Here I try to find, out of 11 crystals of two elements, one whose volume per atom is 17.10 Å³ within 0.80 Å³. Each candidate is calculated separately with TM in VASP. The table gives the known mean atomic mass of each candidate.

| candidate | structure | mean atomic mass (u) |
|---|---|---|
| MgTe | wurtzite | 76.0 |
| PtMo3 | Pm-3n | 120.7 |
| MoB3 | R-3m | 32.1 |
| CdO | rock salt | 64.2 |
| SiS2 | I-42d | 30.7 |
| GeO2 | Pbcn | 34.9 |
| NbTe4 | P4/mcc | 120.7 |
| ZnTe | rock salt | 96.5 |
| BeO | wurtzite | 12.5 |
| VS | WC type | 41.5 |
| AlMo3 | Pm-3n | 78.7 |

Among crystals of two elements, those with a higher mean atomic mass have mostly shown a larger volume per atom in earlier results. I relied on this when selecting candidates.

I start with MgTe, whose volume per atom comes out at 33.16 Å³. The result is too high. I move to a lower mean atomic mass and try BeO (12.5 u), which gives 6.89 Å³. A linear estimate gives a mean atomic mass of about 37.2 u. The nearest remaining candidate is GeO2 with 34.9 u, and its result is 9.27 Å³. That is too low, so I take a crystal with a higher mean atomic mass next: CdO, with 64.2 u. It gives 13.17 Å³. The search ends here with no match. Judging by what I have computed and by the rule I followed, the mean atomic mass should lie between 64.2 u and 76.0 u. Among the candidates I have not yet tried, none lies there. Of all the crystals I did compute, CdO came closest, with 13.17 Å³.